## Adjusting the strain along [100] under uniaxial stress until WO3 (Cmcm) has the wanted band gap

For WO3 (Cmcm), I look for the strain along [100] under uniaxial stress at which the band gap comes to 3.04 eV, within 0.01 eV, using HSE06@PBE in GPAW 26.7.0. The geometries are those relaxed with PBE, a separate step with another method. I can run the calculations at -3, -2, -1 and 0 % and at no other settings.

Starting at 0 %, I get a value of 3.14 eV. The first run was made at an extreme of the available settings, and the value obtained was too high. Only the settings on one side therefore remain, and -1 % is taken next. It gives 3.08 eV. A straight line through the last two runs reaches the target at about -1.7 %. The nearest setting available is -2 %, and it gives 3.04 eV. That result is close enough to 3.04 eV, and the search ends after three runs.

For reference, this table collects every run from the text above, in the order in which I ran them.

| strain (%) | band gap (eV) |
|---|---|
| 0 | 3.14 |
| -1 | 3.08 |
| -2 | 3.04 |